Crystals that contain caesium: crystal with a given volume per atom

Task: among 15 crystals that contain caesium, find one with a volume per atom of 18.35 Å³ (tolerance 0.80 Å³). Method: PBEsol, in VASP, one candidate per run.

Each candidate, with its mean atomic mass, which is already known:

| candidate | mean atomic mass (u) |
|---|---|
| CsScTl2F6 (I4/m) | 70.1 |
| CsRbTl2BrCl5 (Imm2) | 88.4 |
| Cs2InAgF6 (Fm-3m) | 60.2 |
| CsCuO (Cmcm) | 70.8 |
| CsRb2Cl3 (P-3m1) | 68.4 |
| Cs2HgSnTe4 (I-42m) | 136.9 |
| CsTe2O6 (Fd-3m) | 53.8 |
| Cs5Br2Cl3 (Immm) | 93.1 |
| Cs2CoS2 (Ibam) | 77.8 |
| Cs2InTlCl6 (P4/mmm) | 79.8 |
| Cs2Pt3Se2S2 (Fmm2) | 119.2 |
| CsRbMg2I3Br3 (P-6m2) | 88.7 |
| CsPbBrCl2 (P4/mmm) | 98.2 |
| CsHfCu3Se4 (P-43m) | 90.9 |
| CsNa2Sb (Heusler) | 75.2 |

For crystals that contain caesium, earlier results indicate that mean atomic mass and volume per atom mostly rise together: a higher mean atomic mass usually means a larger volume per atom. The next candidate is picked on this basis.

1. For Cs2Pt3Se2S2, the first candidate, the volume per atom is 27.51 Å³.
2. The result exceeds the target. Next: Cs5Br2Cl3, whose mean atomic mass is lower (93.1 u). Result: 43.29 Å³.
3. The result for Cs5Br2Cl3 moved away from the target, against the rule of thumb. So mean atomic mass is not all that counts. The search continues. Since the last result is too high, the next candidate has a lower mean atomic mass: CsTe2O6, at 53.8 u, giving 15.88 Å³.
4. The last two results, joined by a straight line, place the target near a mean atomic mass of 57.3 u. Cs2InAgF6, with 60.2 u, comes nearest and gives 18.31 Å³.

This crystal is the one sought, and the search ends.